In this example we had 8 crystals that contain osmium and wanted to find one with a density of 6.84 g/cm³, within 0.30 g/cm³. We calculated the density with r2SCAN in the unnamed code, one candidate at a time.

The table below lists the mean atomic mass of each candidate, which was already known before the search.

| candidate | structure | mean atomic mass (u) |
|---|---|---|
| BaSrOsO4 | I4mm | 68.45 |
| Al2RhOs | Heusler | 86.78 |
| LiOsSn2O6 | Fm-3m | 53.06 |
| OsSi | P2_13 | 109.16 |
| Ru3OsB8 | Amm2 | 48.33 |
| HfOsSi | P-62m | 132.27 |
| LiOsSi2O6 | Fm-3m | 34.93 |
| LiOsPb2O6 | Fm-3m | 70.76 |

We used a trend seen in earlier results for crystals that contain osmium: those with a higher mean atomic mass mostly had a higher density. This guided which candidate we picked. The search started with Al2RhOs. The calculation gave 10.82 g/cm³. The last value was too high, so we looked for a lower mean atomic mass. With 48.33 u, Ru3OsB8 fit, and it gave 8.91 g/cm³. Since the value was too high, the next candidate needed a lower mean atomic mass. We took LiOsSi2O6 (34.93 u), which gave 5.30 g/cm³. The results and the rule behind the search told us that the wanted crystal should have a mean atomic mass between 34.93 u and 48.33 u. Since no candidate we had not yet tried lay in that range, we stopped there. Of the crystals we computed, LiOsSi2O6 came closest, with a value of 5.30 g/cm³.